Using PBEsol in Quantum ESPRESSO, I look for the strain along [001] under uniaxial stress at which CaSe (rock salt) reaches a longitudinal speed of sound of 4.986 km/s, within 0.007 km/s. The settings I can compute are limited to 0, +1, +2 and +3 %.

The first run, at 0 %, gives 5.028 km/s. My first run used the setting at one end of the range, and its result came out too high. That leaves only settings on one side, so I ran +2 % next, which gives 4.939 km/s.

The linear estimate from the last two runs is about +0.9 %. I run the closest setting, +1 %, and get 4.985 km/s. That meets the target: at +1 %, the value is 4.985 km/s, after three runs.